Calculations with PBEsol in the unnamed code are used to determine the share of S replaced by Se at which the Young's modulus of LiGaS2 (I-42d) equals 44.8 GPa, within 0.4 GPa. Calculations are available only at the following settings: 25, 50, 75 and 100 %.

A first calculation at 25 % gives 53.3 GPa. The first run used the extreme setting at one end of the available range, and its value was already too high. Only settings on one side of it could therefore bring the value down, and the next run used 50 %, which gave 50.8 GPa. Not far enough yet, though in the right direction. At 75 %, further along, the result is 47.5 GPa. Linear estimation from the last two runs places the target near 95 %. The closest available setting, 100 %, gives 44.6 GPa. This lies within the tolerance of the target value, and the search ends here.